Selecting one of the crystals of space group I4/m by its volume per atom

Our task is to find, among 14 crystals of space group I4/m, a crystal whose volume per atom equals 12.864 Å³ within 0.100 Å³. Calculations with PBEsol in VASP are carried out for one candidate at a time. The table below gives the mean atomic mass of every candidate, which is known beforehand.

| candidate | mean atomic mass (u) |
|---|---|
| CoNi2Pt12 | 167.82 |
| Ca2TiSnO6 | 34.27 |
| Zr4HfN5 | 61.34 |
| ZrTiPb2O6 | 64.95 |
| Ca2TaBiO6 | 56.61 |
| Sr2TaAlO6 | 47.92 |
| Ca2ZnMoO6 | 33.75 |
| ZnAl2GeO6 | 28.80 |
| In2Te5 | 123.95 |
| Sr2LaNbO6 | 50.30 |
| Mg2ZrSnO6 | 35.45 |
| VPt4 | 166.25 |
| Ba2LaVO6 | 56.05 |
| Sr2RuSnO6 | 49.10 |

Among crystals of space group I4/m, a higher mean atomic mass has mostly gone together with a larger volume per atom in earlier results. We use this tendency to choose among the candidates.

We begin with Ca2ZnMoO6, for which the calculation gives 11.564 Å³. The value lies below the target, which points to a crystal with a higher mean atomic mass. For Sr2TaAlO6, with 47.92 u, the result is 11.764 Å³. The last two results suggest, on a straight line, a mean atomic mass of about 125.86 u. We therefore calculate In2Te5, whose mean atomic mass of 123.95 u is the closest remaining, and obtain 33.212 Å³. A straight line through the last two results puts the target at a mean atomic mass of about 51.82 u. Of the remaining candidates, Sr2LaNbO6 comes nearest (50.30 u), and it gives 14.931 Å³. The value lies above the target, which points to a crystal with a lower mean atomic mass. For Sr2RuSnO6, with 49.10 u, the result is 12.668 Å³. The closest result of the search was 12.668 Å³, obtained for Sr2RuSnO6. It does not complete the exercise, however. The rule applied throughout, combined with the results so far, confines the wanted mean atomic mass to the interval from 49.10 u to 50.30 u, and no untried candidate has a value there. After five runs, the search is ended without a crystal being found.